### Selecting from crystals that contain tellurium by band gap

For 13 crystals that contain tellurium, HSE06 calculations in VASP determine the band gap one crystal at a time until one matches 3.5 eV within 0.1 eV. The table below shows the mean nearest-neighbour distance of each candidate, as found in earlier calculations.

```
candidate	mean nearest-neighbour distance (Å)
Ag2HgSnTe3S (Cc)	2.62
Mg2ZnCdTe4 (Cm)	2.74
Al2TeSe2 (P1)	2.41
AlCuTe2 (I-42d)	2.61
Zn3TeS2 (Cmc2_1)	2.41
ZrTeO (P4/nmm)	2.47
PdTe (rock salt)	2.77
Pb8Te3SeS4 (Pm)	3.03
Al2TeS (P4/mmm)	2.76
ZnCd3Te3S (Amm2)	2.66
ZnTe (P6_422)	2.70
In6Te2SeS12 (I4/m)	2.51
Li2Ga2TeS3 (C2)	2.37
```

The search draws on a trend from earlier results: crystals that contain tellurium with a larger mean nearest-neighbour distance mostly have a smaller band gap.

First, we calculate Zn3TeS2 and obtain 2.9 eV. To raise the value, the next candidate is Li2Ga2TeS3, with a smaller mean nearest-neighbour distance of 2.37 Å. It gives 3.5 eV. This crystal reaches the target of 3.5 eV within the tolerance, and the search stops.